**Finding the strain along [110] under uniaxial stress that gives B2AsN (P-4m2) the wanted uniaxial stress**

The goal is a uniaxial stress of 10.005 GPa for B2AsN (P-4m2), within 1.000 GPa. We vary the strain along [110] under uniaxial stress and calculate each setting with PBE in CP2K. The workflow accepts only -3, -1.5, +1.5 and +3 % as settings, so the answer has to come from this list.

We start at -1.5 % and get -4.969 GPa.

So far the result is too low. We know that more stretching needs more tensile stress, so the next run uses +1.5 % and gives 5.003 GPa.

Fitting a straight line to the last two runs puts the target near +3.0 %. We take +3 %, the closest setting, which yields 10.041 GPa.

This lies within the tolerance, so the search stops here after three runs.